I wanted to find the share of Sn replaced by Al at which GeSn (zinc blende) has a lattice parameter a of 6.0552 Å, give or take 0.0050 Å, and used PET-OMAD-S in UPET 0.3.1 to get there. For this I'm restricted to runs at 0, 6.25, 12.5 and 25 %.

My first run was at 6.25 %, which gives 6.0823 Å. The value is above the target, and with a single point I can't tell the direction, so I tried 12.5 % next, which gives 6.0562 Å. This is close enough to 6.0552 Å, so no further runs were needed.